Target for PbO (single layer): a band gap of 2.48 eV, within 0.01 eV. I vary the biaxial strain in its plane and calculate each setting with PBEsol in GPAW 26.7.0. The settings available to me are 0, +0.5, +1 and +1.5 %, and no others.

At 0 % the first run gives 2.69 eV. With the first run at an end of the range and its value too high, only settings on one side remain. I tried +1 % and got 2.54 eV. Taking the last two points as a straight line puts the target at roughly +1.40 %, so I go to +1.5 %, the nearest setting. It gives 2.47 eV. That is within the tolerance, so I stop here after three runs.